**Finding the share of La replaced by Mg that gives LaIn3 (Cu3Au type) the wanted volume per atom**

The goal is to find the share of La replaced by Mg at which the volume per atom for LaIn3 (Cu3Au type) comes to 26.4 Å³, within 0.1 Å³. I ran PBE calculations in the unnamed plane-wave code at several settings. We can only run at 0, 33.3, 66.7 and 100 %, which means the closest match among those is the best we can report.

At 0 %, the first calculation comes out at 27.6 Å³. Since the first run used an extreme setting and its value was too high, the search can only move one way from there. The next run, with 66.7 %, gave 26.4 Å³. 66.7 % does it, with 26.4 Å³. The target of 26.4 Å³ was reached in two runs.